## Searching crystals that contain silver for a chosen elastic constant C44

The task is to find a crystal with an elastic constant C44 of 15.5 GPa, within 2.0 GPa. There are 14 crystals that contain silver to choose from. We calculate them one by one with MACE-MPA-0 in MACE 0.3.16. We already have the volume per atom for all candidates from earlier calculations. They are listed below.

\begin{tabular}{lr}
\hline
candidate & volume per atom (Å³) \\
\hline
LiTa2AgSe6 (R3) & 22.9 \\
Li4AlCu2Ag (R-3m) & 14.3 \\
AgSiBO4 (I-4) & 11.6 \\
GdAg3Si2 (P6/mmm) & 19.4 \\
AgAuPb2 (Heusler) & 24.6 \\
InAg6Sn (P-6m2) & 19.3 \\
AlAgSnTe4 (I-4) & 34.7 \\
LaTi2AgO6 (P4/mmm) & 12.1 \\
AgMo3 (Pm-3n) & 16.0 \\
InAgSe2 (P3m1) & 29.3 \\
ZnAg2SiSe4 (I-4) & 24.9 \\
Co4AgRh (P-6) & 12.9 \\
AgAuPd2Sb2 (P3m1) & 19.2 \\
In2AgAuO4 (P-6m2) & 15.6 \\
\hline
\end{tabular}

Among crystals that contain silver, a larger volume per atom mostly goes with a lower elastic constant C44. Earlier results show this. It guides our choice.

First we calculate Co4AgRh. Its elastic constant C44 is 51.5 GPa. The value is above the target. Next comes ZnAg2SiSe4, whose volume per atom is larger at 24.9 Å³. The result is 14.5 GPa. This is the crystal we want. It took two runs to find it.